The aim is to determine the pressure at which the lattice parameter a of Cd3TeC (Pmmm) reaches 3.77 Å to within 0.01 Å. The question is addressed through calculations with PBE in VASP 6.6.1. Runs were possible at 0, 1, 2 and 4 GPa only, and the discussion below is confined to these settings.

The first calculation, at 0 GPa, gives 3.84 Å. At 1 GPa, the calculation gives 3.80 Å. This setting was selected because the preceding value was too high and because pressure usually shortens the lattice parameters. From the last two runs, a linear estimate gives about 1.7 GPa. Of the available settings, 2 GPa lies closest, and it yields 3.77 Å. As this value is within the tolerance of the target, the search is concluded, having required three runs in total.

The runs described above are collected in the table below, in the order in which they were carried out.

| pressure (GPa) | a (Å) |
|---|---|
| 0 | 3.84 |
| 1 | 3.80 |
| 2 | 3.77 |